This search determines the pressure that brings the volume per atom of Sr2MnGeO6 (P-3m1) to 12.808 Å³, within 0.040 Å³. Calculations use MACE-MPA-0 and are performed in MACE. Runs are available only at the following settings: 0, 1.5, 3, 4.5 and 6 GPa.

Run 1, at 0 GPa: 13.035 Å³.

The current result is too high. It is known that pressure lowers the volume per atom. Accordingly, 3 GPa is chosen next. Result: 12.578 Å³.

A straight line through the two most recent results crosses the target at approximately 1.5 GPa. Calculated at 1.5 GPa: 12.791 Å³.

This value lies within the tolerance around the target of 12.808 Å³, so the search stops here.

All runs described above are listed below in order of execution.

| pressure (GPa) | volume per atom (Å³) |
|---|---|
| 0 | 13.035 |
| 3 | 12.578 |
| 1.5 | 12.791 |